At which strain along [010] under uniaxial stress does the uniaxial stress of MnFe2Pt (Pmm2) reach -1.7 GPa, within 0.2 GPa? Calculations with PBE in the unnamed code answer this. Runs are possible only at -3, -1.5, +1.5 and +3 %.

A first calculation at -1.5 % returns -0.7 GPa. Next is -3 %, chosen because more stretching needs more tensile stress and the value so far is too high. It gives -1.7 GPa. The target of -1.7 GPa is met within the tolerance, and the search is complete after two runs.